# Finding the strain along [001] under uniaxial stress at which Ca3Mn2O7 (Cmcm) reaches a target effective hole mass

Calculations at the PBE level in VASP were used to locate the strain along [001] under uniaxial stress at which Ca3Mn2O7 (Cmcm) attains an effective hole mass of 2.292 mₑ, to within 0.009 mₑ. Runs can be carried out only at -3.6, -2.4, -1.2 and 0 %, with no intermediate settings.

The search starts at −1.2 % with a result of 2.276 mₑ. As the value falls short of the target and one run alone gives no indication of direction, we tried −2.4 % next and obtained 2.238 mₑ.

The direction proved wrong, so we continued at 0 %, on the opposite side, where the result is 2.321 mₑ. The target of 2.292 mₑ lies between the results for the neighbouring settings −1.2 % and 0 %, but neither result is within the tolerance. The closer of the two is −1.2 %, with 2.276 mₑ, and a straight line between the two results reaches the target at about −0.8 %.